The question here is which biaxial strain in the (10-10) plane gives AlCuO2 (P6_3/mmc) a band gap of 1.881 eV, within 0.020 eV. I calculated it with WC in FLEUR MaX-R8.1. The crystal structures were relaxed with HSE06 before these calculations. Runs are possible at -0.8, 0, +0.8 and +1.6 % and at no other settings.

I started at 0 %, which gives 1.939 eV. That is too high, and one run does not show which way to go, so I tried -0.8 %. It gives 2.032 eV. By a straight line through the two latest results the target lies at about +0.50 %. At +0.8 %, the closest available, I get 1.834 eV. The two neighbouring settings 0 % and +0.8 % enclose the target of 1.881 eV, but both results miss it by more than the tolerance. The best I have is +0.8 %, which gives 1.834 eV. By linear interpolation, the target would sit at about +0.44 %.